The target is a minimum direct gap of 3.047 eV, within 0.200 eV, among 12 crystals that contain aluminium. We evaluate the candidates singly with WC in GPAW. Before these calculations, we relax the crystal structures with PBE.

For every candidate, we know the mean atomic mass in advance, as the table shows.

```
candidate    structure  mean atomic mass (u)
ScAl2GaO6           R3                    26
Al3BN4              Pm                    18
Al3Sb2As          P3m1                    67
LaYAl2O6           R32                    38
AlGaInP3          P3m1                    51
Al2Ga2SbAs3         Cm                    67
AlGa2P2N          Imm2                    40
Al6PN5              Cm                    22
Al3SbAs2          P3m1                    59
Ga3AlN4           P3m1                    37
Al2InSbAs2        Imm2                    73
AlGaO3              Cc                    29
```

Earlier work on crystals that contain aluminium shows the minimum direct gap mostly falling as the mean atomic mass rises, so candidates with a higher mean atomic mass are expected to have a smaller minimum direct gap. Our first calculation, on Al3BN4, returns 4.134 eV. The result exceeds the target. We therefore pick AlGaO3, whose mean atomic mass is higher at 29 u, and obtain 3.025 eV. This crystal meets 3.047 eV, and the search concludes.